Calculations with Vashishta, run in LAMMPS, are used to locate the biaxial strain in the (10-10) plane at which the mean nearest-neighbour distance of SiO2 (P6_222) comes to 1.5757 Å, with a tolerance of 0.0020 Å. Calculations are available at -3, -1.5, 0, +1.5 and +3 % and at no other settings.

At 0 %, the starting point, the result is 1.5950 Å. The value so far is too high. Since stretching a crystal usually moves its atoms apart, the next setting is -1.5 %, which gives 1.5840 Å. Fitting a straight line to the last two runs gives an estimate of about -2.6 % for the target. With -3 % as the nearest available setting, the result is 1.5744 Å. Here the result agrees with the target of 1.5757 Å to within the tolerance, and the search closes after three runs.